# Search over biaxial strain in the (0001) plane for the density of ZrHfN2 (P-6m2)

Target: density of 10.46 g/cm³ for ZrHfN2 (P-6m2), within 0.03 g/cm³. Setting to vary: biaxial strain in the (0001) plane. Calculations with PET-OMat-S in UPET. The available settings are -1.6, -0.8, 0, +0.8 and +1.6 %. Nothing in between can be run.

Initial setting 0 %. Got 10.35 g/cm³.

Value too low at this point. Stretching a crystal usually lowers its density, so we try -0.8 % next. The run gives 10.48 g/cm³. This meets the target of 10.46 g/cm³. Done after two runs.